We searched 9 crystals of space group Pmc2_1 for one with a density of states near the Fermi level of 0.43 states/eV per atom, within 0.01 states/eV per atom, computing the density of states near the Fermi level of each candidate in turn with LDA in SIESTA. We took structures that had already been relaxed with PBEsol. The table gives the known mean atomic mass of every candidate.

```
candidate,mean atomic mass (u)
CoPtSi2,77.55
TiVS2,40.73
ZrTiSi2,48.82
PtIrSi2,110.87
Pd2SiGe,78.39
PtIrSiGe,122.00
ScVSi2,38.02
CoNiSiGe,54.59
NiPdSi2,55.32
```

Since crystals of space group Pmc2_1 with a higher mean atomic mass have mostly shown a lower density of states near the Fermi level in earlier results, the candidates are chosen with this in mind. The first candidate is TiVS2, whose density of states near the Fermi level comes out as 0.61 states/eV per atom. Too high, so a higher mean atomic mass was needed next. Pd2SiGe, with a mean atomic mass of 78.39 u, yields 0.24 states/eV per atom. The last two results, taken on a straight line, call for a mean atomic mass near 59.05 u, and the best match remaining, NiPdSi2 with 55.32 u, gives 0.28 states/eV per atom. As this falls short of the target, we moved to ZrTiSi2, a crystal with a lower mean atomic mass (48.82 u), which gives 0.30 states/eV per atom. Taken together, the results so far and the rule guiding the search place the wanted crystal at a mean atomic mass between 40.73 u and 48.82 u, but none of the remaining untried candidates falls in that range. The closest result was that of ZrTiSi2, at 0.30 states/eV per atom, so the search ends here after four runs without a match.